## Finding the shear strain between [110] and [001] that gives GaP (zinc blende) a chosen band gap

For GaP (zinc blende) we are looking for the shear strain between [110] and [001] that gives a band gap of 1.156 eV, with a tolerance of 0.020 eV. The calculations use PBEsol+D3(BJ) in GPAW 26.7.0. The list of possible settings is short: 0, +1.5, +3 and +4.5 %. Nothing outside that list can be run.

First we try 0 %. The result is 1.477 eV. Starting at the edge of the available settings gave a value above what we want. Nothing lies past that edge, so the search can only continue inward, with +1.5 %. That run gives 1.395 eV. We keep going in the same direction, to +4.5 %, since the last step didn't reach the target. The result is 1.142 eV. This result is close enough to the target of 1.156 eV, which ends the search.